At which pressure does the lattice parameter c of Zn3TeC (Pmmm) come to 6.241 Å, to within 0.020 Å? This is answered here by PET-OMAD-S calculations using UPET. Calculations are available only at the settings 0, 4, 8 and 16 GPa.

The first run, at 0 GPa, gives 6.399 Å. The current value being too high, the next setting is taken on the side indicated by the fact that pressure usually shortens the lattice parameters. At 4 GPa, 6.290 Å is found. The result moved toward the target without reaching it. Continuing to 16 GPa gives 6.070 Å. The last two runs, joined by a straight line, put the target at roughly 6.7 GPa. The run is made at 8 GPa, the nearest available setting, and gives 6.204 Å. The search ends without a suitable setting. The neighbouring settings 4 GPa and 8 GPa give results on either side of the target, 6.241 Å, and both lie outside the tolerance. The nearest result, 6.204 Å, belongs to 8 GPa. Linear interpolation places the target at about 6.3 GPa.